**Crystals of four elements: locating a crystal by its transverse speed of sound**

Question: which of 10 crystals of four elements has a transverse speed of sound of 3.529 km/s, within 0.080 km/s? Transverse speed of sound was calculated one candidate at a time with PET-OMat-S in UPET 0.3.1.

The mean nearest-neighbour distance of each candidate is known from earlier calculations:

| candidate | structure | mean nearest-neighbour distance (Å) |
|---|---|---|
| Co2Ni2RuSi10 | R3m | 2.327 |
| Mg2CrMoN4 | P-6m2 | 2.086 |
| LaInRh2Bi | I4mm | 2.811 |
| AlGaIn2O6 | P-6m2 | 1.985 |
| NiPdPtRu | Pmmm | 2.696 |
| ScBBi2O6 | R3 | 1.825 |
| Ti3MoCN | Imm2 | 2.044 |
| AlSbAsN | P3m1 | 2.160 |
| Al2GaIn3As6 | Pm | 2.529 |
| AlIn2As2N | Imm2 | 2.351 |

For crystals of four elements, previous results show a trend: larger mean nearest-neighbour distance, mostly lower transverse speed of sound. The choice of candidates follows it.

Starting with AlSbAsN, the transverse speed of sound comes out as 1.754 km/s.

The result is too low. AlGaIn2O6, whose mean nearest-neighbour distance is 1.985 Å and so smaller, gives 3.645 km/s.

Fitting a line through the last two results gives a mean nearest-neighbour distance of roughly 1.996 Å. Of the remaining crystals, Ti3MoCN comes closest with 2.044 Å, and gives 3.485 km/s.

This crystal meets the target within the tolerance. Total: three runs.